## Determination of the share of Te replaced by Se at which PbTe (rock salt) attains a specified density

For PbTe (rock salt), the share of Te replaced by Se is to be found at which the density equals 7.46 g/cm³ within 0.01 g/cm³. Runs are made with LAK in VASP. Runs are limited to the following settings: 0, 25, 50, 75 and 100 %.

Starting at 25 %, the calculation yields 7.43 g/cm³. As the result is too low and a single run does not indicate the direction, a second calculation is performed at 75 %, yielding 7.51 g/cm³. The last two runs, joined by a straight line, put the target at roughly 44 %. The run is made at 50 %, the nearest available setting, and gives 7.46 g/cm³. The result agrees with the target, 7.46 g/cm³, to within the tolerance. The search is therefore stopped.